Here the goal is a transverse strain of 0.106 % for Al2Ga4As3P3 (P3m1), within 0.020 %, and the setting to vary is strain along [11-20] under uniaxial stress. All runs use PBEsol in VASP 6.6.1. The available runs are at -1, -0.5, +0.5 and +1 %, and computing at any other setting was not possible.

The first run, at +1 %, gives −0.234 %. So far the result is too low, and a crystal that is stretched in one direction usually shrinks across it. That points to +0.5 %, and running it gave −0.116 %. A straight line through the last two runs reaches the target at about −0.44 %. The nearest available setting is −0.5 %, which gives 0.115 %. Close enough: the result is within tolerance, and three runs were needed in total.